## Search over biaxial strain in the (001) plane for a specified in-plane stress of Zr3TiO8 (I-42m)

At what biaxial strain in the (001) plane does Zr3TiO8 (I-42m) have an in-plane stress of -5.02 GPa, within 0.90 GPa? This is determined by calculation, using rigid-ion Morse in LAMMPS 22 Jul 2025. The settings that can be calculated are -1.5, -0.75, +0.75 and +1.5 %. Values in between cannot be run.

The first run, at -1.5 %, gives -9.95 GPa. With the current result too low, the search moves to -0.75 %, because more stretching needs more tensile stress. The new value is -4.82 GPa. That is close enough to the target, and the search stops at this point.